Calculations with PBEsol, performed in VASP 6.6.1, are used to determine the pressure at which KLiBi2O6 (R32) attains a lattice parameter c of 13.874 Å, to within 0.030 Å. The set of settings at which calculations were possible is limited to 0, 3, 6, 9 and 12 GPa.

The search begins at 6 GPa, where the value obtained is 13.986 Å.

The value obtained so far is too high. Since pressure usually shortens the lattice parameters, the next run uses 12 GPa, which gives 13.745 Å.

A linear estimate from the last two runs places the target near 8.8 GPa. The closest setting that can be used is 9 GPa, and there the value is 13.860 Å.

This lies within the tolerance around the target of 13.874 Å, and the search ends after three runs.

The following table gathers the runs described in this section, listed in the order in which they were performed.

\begin{tabular}{lr}
\hline
pressure (GPa) & c (Å) \\
\hline
6 & 13.986 \\
12 & 13.745 \\
9 & 13.860 \\
\hline
\end{tabular}